**A screen of crystals that contain nitrogen for a chosen shear modulus**

Which of 13 crystals that contain nitrogen has a shear modulus of 55.65 GPa, within 5.00 GPa? We calculate the shear modulus with PBEsol+D3 in SIESTA, one candidate at a time. Earlier calculations give the volume per atom of each candidate:

| candidate | volume per atom (Å³) |
|---|---|
| MgGeN2 (R-3m) | 9.508 |
| GaAlN2 (P3m1) | 10.892 |
| AlN (NiAs type) | 8.450 |
| InAlN2 (P-4m2) | 12.769 |
| MgBe2N2 (P-3m1) | 7.522 |
| MgGa2GeN4 (Pmm2) | 11.672 |
| AlN (wurtzite) | 10.410 |
| AlN (zinc blende) | 10.423 |
| ZnSiN2 (R3m) | 10.329 |
| LiZnN (half-Heusler) | 9.368 |
| CuAsN2 (I-42d) | 11.127 |
| CuSbN2 (I-42d) | 13.250 |
| MgGeN2 (P3m1) | 12.070 |

In crystals that contain nitrogen, volume per atom and shear modulus mostly move in opposite directions: a larger volume per atom goes with a lower shear modulus. Earlier results show this, and we use it here.

1. We calculate ZnSiN2 first. It gives 82.63 GPa.
2. Too high. We move to a larger volume per atom and pick CuAsN2, whose volume per atom is 11.127 Å³. This gives 58.14 GPa.

This is the crystal we wanted. It took two runs.